We want to find the strain along [001] under uniaxial stress at which the phonon-limited hole mobility at 300 K of InBN2 (P-4m2) comes to 70.9 cm²/(V s), to within 0.7 cm²/(V s), using r2SCAN calculations in VASP. For the mobility, the bands were fitted to HSE06 in VASP, and the electron–phonon couplings come from a GGA in Quantum ESPRESSO. The calculations can be done at -1.5, 0, +1.5 and +3 % and at no other settings.

At 0 %, the starting point, the result is 80.9 cm²/(V s). This is too high. A single run says nothing about which way the value moves, so we tried +1.5 % as well and got 75.8 cm²/(V s). Drawing a straight line through the last two results puts the target at roughly +2.9 %. The next run was therefore at +3 %, the nearest available setting, and gives 70.7 cm²/(V s). This is within the tolerance. The search ends at +3 %, with 70.7 cm²/(V s), after three runs in total.

All runs mentioned above appear in the table below, in the same order in which they were made.

| strain (%) | hole mobility at 300 K (cm²/(V s)) |
|---|---|
| 0 | 80.9 |
| 1.5 | 75.8 |
| 3 | 70.7 |